For ZrCo6Si2Ge4 (P-6m2), the biaxial strain in the (0001) plane yielding a volume per atom of 12.975 Å³ to within 0.030 Å³ is sought. PBEsol calculations with VASP 6.6.1 are used for this purpose. Calculations were restricted to 0, +1, +2 and +3 %.

At 0 %, a value of 12.401 Å³ is obtained.

The value obtained so far was too low. Since stretching a crystal usually gives it more volume, the search was moved to +2 %, where 12.770 Å³ was obtained.

A linear estimate from the last two runs places the target near +3.1 %, so the closest available setting, +3 %, is used next and yields 12.955 Å³.

The result falls within the tolerance, and the search was terminated at this point.